Task: find the thickness of a hydrogen-capped film with (11-20) faces at which SiGe (wurtzite) has an electron affinity of 2.4 eV ± 0.1 eV, using RPBE in VASP. Relaxation of the structures had been done earlier, with r2SCAN. Calculations are limited to the settings 3.9, 5.9, 7.8 and 9.8 Å.

The first run, at 7.8 Å, gives 2.9 eV. The value exceeds the target. To find the direction, a second run is made at 9.8 Å. It gives 3.1 eV. Wrong direction. The run at 5.9 Å, on the opposite side, gives 2.7 eV. The target is still not reached after a step in the right direction, so the next run is at 3.9 Å: 2.4 eV. Done: 3.9 Å gives 2.4 eV, within the tolerance.